A c-axis product of resistivity and mean free path of 6.8 ×10⁻¹⁶ Ω m², within 0.9 ×10⁻¹⁶ Ω m², is wanted from one of 11 crystals that contain niobium. Calculations with PBEsol in VASP 6.6.1 test the candidates one after another. We already know the Fermi velocities from earlier calculations. They are:

| candidate | structure | mean Fermi velocity (×10⁵ m/s) |
|---|---|---|
| NbPtRu2 | P4/mmm | 4.6 |
| NbSiC2 | R3m | 3.4 |
| NbMo | CsCl type | 8.6 |
| Nb3W | P4/mmm | 5.6 |
| TiNbPC | R3m | 3.4 |
| NbW2 | CdI2 type | 8.2 |
| NbCuPtRu | P4mm | 3.5 |
| NbWC | R3m | 5.1 |
| NbAlCoCu | P4mm | 3.6 |
| TiNbN2 | R3m | 4.1 |
| NbGe3 | I4/mmm | 4.9 |

For crystals that contain niobium, earlier results show that a higher Fermi velocity mostly goes with a smaller c-axis product of resistivity and mean free path. This guides the choice.

We start with NbW2, which gives 8.1 ×10⁻¹⁶ Ω m².

The result exceeds the target, so a higher Fermi velocity is needed. NbMo has 8.6 ×10⁵ m/s and gives 6.2 ×10⁻¹⁶ Ω m².

This crystal fits. No further candidate is needed.